**Dependence of the volume per atom of Ni4Ag5Sn3 (P3m1) on the pressure and search for a target value**

The aim is to identify the pressure for which the volume per atom of Ni4Ag5Sn3 (P3m1) equals 15.105 Å³ to within 0.030 Å³. This is addressed by calculations with VASP at the PBEsol level. Runs can be carried out at 0, 1.5, 3, 4.5 and 6 GPa and at no other settings.

The first calculation, at 0 GPa, gives 15.594 Å³. It is known that pressure lowers the volume per atom. With the value so far too high, 1.5 GPa was therefore calculated next, giving 15.420 Å³. Assuming a linear dependence between the last two points, the target would be reached at about 4.2 GPa. At 4.5 GPa, the nearest setting available, 15.102 Å³ is obtained. This result meets the target within the tolerance. The search was accordingly concluded, three runs having been made in all.